## Searching crystals of the Cu3Au type for a target transverse speed of sound

The task is to identify which of 17 crystals of the Cu3Au type reaches a transverse speed of sound of 2.11 km/s within 0.08 km/s. Calculations with EAM in LAMMPS 22 Jul 2025 treat one candidate at a time.

The mean atomic mass of each candidate is already known and is listed below.

```
candidate	mean atomic mass (u)
CoAg3	96
PdPt3	173
Cu3Ag	75
NiPt3	161
AlAu3	154
CuPt3	162
Cu3Au	97
AlCo3	51
CuAu3	164
AlPd3	87
NiAg3	96
Ag3Au	130
Al3Cu	36
Ag3Pb	133
Ni3Pd	71
AlPt3	153
ZrNi3	67
```

Among crystals of the Cu3Au type, a higher mean atomic mass mostly goes with a smaller value of transverse speed of sound, according to earlier results. The search makes use of this. The first candidate is Cu3Au, with a transverse speed of sound of 1.41 km/s. Too low a value calls for a lower mean atomic mass, so AlCo3 (51 u) follows. It gives 4.38 km/s. The last two results, joined by a straight line, point to a mean atomic mass of about 86 u. AlPd3, with 87 u, is the closest remaining candidate and gives 2.14 km/s. With this result the search for a crystal matching 2.11 km/s is complete.